At which biaxial strain in the (001) plane does the band gap of AlGaCu2S4 (I-4) reach 1.191 eV? We allow a tolerance of 0.007 eV and find the answer with PBE calculations in the unnamed plane-wave code. Only the following settings are open to us for calculations: -3, -2, -1 and 0 %. Any answer must come from one of these.

To start, we run the calculation at 0 %. It gives 1.094 eV.

A value that is too low at an extreme setting narrows the search a good deal: only the settings on one side are left. Following this, we move on to -2 %. The calculation gives 1.191 eV.

This is within the tolerance, so we stop. In total the search needed two runs.